This section identifies a crystal among 10 sheets that contain gallium whose ionisation energy equals 5.13 eV within 0.06 eV. Each candidate is calculated in turn with rev-vdW-DF2 in VASP 6.6.1. The table below gives the mean nearest-neighbour distance of every candidate from earlier calculations.

```
candidate                       form  mean nearest-neighbour distance (Å)
GaTe                        2 layers                               2.5710
Ga2SeS                  single layer                               2.3878
GaIn3Se3S               single layer                               2.5586
Ga3In3Se4S2                 2 layers                               2.4971
GaSe         turned 180°, Se over Ga                               2.4679
GaS                     single layer                               2.3495
GaBi2SbTe6                  2 layers                               2.9138
CrGaS2Br2               single layer                               2.4521
GaInS3                      2 layers                               2.3490
GaSBr                       2 layers                               2.4629
```

The choice of candidates follows a trend seen in earlier results for sheets that contain gallium. In these, a larger mean nearest-neighbour distance usually comes with a lower ionisation energy.

The first candidate is CrGaS2Br2, whose ionisation energy comes out at 6.05 eV.

The result lies above the target, which points to GaTe with its larger mean nearest-neighbour distance of 2.5710 Å. It yields 5.11 eV.

This crystal fulfils the criterion, which concludes the search.